# Crystals that contain nitrogen screened for a target minimum direct gap

Task: among 8 crystals that contain nitrogen, find one with a minimum direct gap of 1.2 eV ± 0.2 eV. Candidates are calculated one by one with revPBE in FLEUR MaX-R8.1. The calculations used structures previously relaxed with LDA. For every candidate the mean atomic mass is known beforehand. It is given below.

```json
[
  {"candidate": "YScAl2N4 (P2/m)", "mean atomic mass (u)": 30.5},
  {"candidate": "ScInN2 (P4/mmm)", "mean atomic mass (u)": 46.9},
  {"candidate": "YScIn2N4 (P2/m)", "mean atomic mass (u)": 52.4},
  {"candidate": "AlB2N3 (P6_3mc)", "mean atomic mass (u)": 15.1},
  {"candidate": "ScAlN2 (P3m1)", "mean atomic mass (u)": 25.0},
  {"candidate": "AlBN2 (P3m1)", "mean atomic mass (u)": 16.5},
  {"candidate": "GaAlN2 (P3m1)", "mean atomic mass (u)": 31.2},
  {"candidate": "InAlN2 (P3m1)", "mean atomic mass (u)": 42.5}
]
```

For crystals that contain nitrogen, a higher mean atomic mass has mostly been found together with a smaller minimum direct gap in earlier results. The next candidate was selected on this basis.

AlB2N3 is calculated first: 5.1 eV. Since the result is too high, ScInN2 follows, its mean atomic mass being higher at 46.9 u. It gives 1.1 eV. This crystal is the one sought, and the search ends here.